## Refractive index at 193 nm across crystals that contain germanium: locating a match

The search covers 10 crystals that contain germanium. Goal: a refractive index at 193 nm of 1.392, within 0.030. Each candidate is run separately with r2SCAN+rVV10 in VASP. The minimum direct gap of every candidate is known from earlier calculations and listed below.

```
candidate          minimum direct gap (eV)
GeH4 (P2_12_12_1)                      6.3
Mg2ZnGe3O6 (Pm)                        2.0
PdGeO3 (C2/m)                          1.1
PdGeTe3 (C2/m)                         0.3
Sc2Ge2O5 (P-3m1)                       1.1
In2Ge2O5 (P-3m1)                       0.6
GePb5O8 (P-1)                          2.7
Lu2Ge2O5 (P-3m1)                       1.0
PdGeS3 (C2/m)                          1.7
Ge3SnO6 (R3)                           3.6
```

For crystals that contain germanium, a larger minimum direct gap has mostly come with a higher refractive index at 193 nm in earlier results, and the choice uses this. The first candidate is Ge3SnO6. Its refractive index at 193 nm comes out as 1.833. To bring the value down, the next candidate has a smaller minimum direct gap: PdGeO3 (1.1 eV). It returns 1.510. The last result is above the target, so the search moves to a smaller minimum direct gap. In2Ge2O5, with 0.6 eV, gives 1.397. Done in three runs: this crystal is the one that was looked for.